The aim is to find the pressure at which the maximum zone-centre phonon frequency without LO shift of CdTe (wurtzite) reaches 142.15 cm⁻¹, within 0.50 cm⁻¹. Calculations with PBE in VASP are used to answer this. Calculations are available only at the settings 0, 0.5, 1 and 1.5 GPa.

Starting at 0 GPa, the calculation produces 134.71 cm⁻¹.
The result of the first run, made at an end of the range, is too low. Only settings on one side are left, and 1 GPa comes next, giving 141.84 cm⁻¹.
This is close enough to the target of 142.15 cm⁻¹, and the search stops.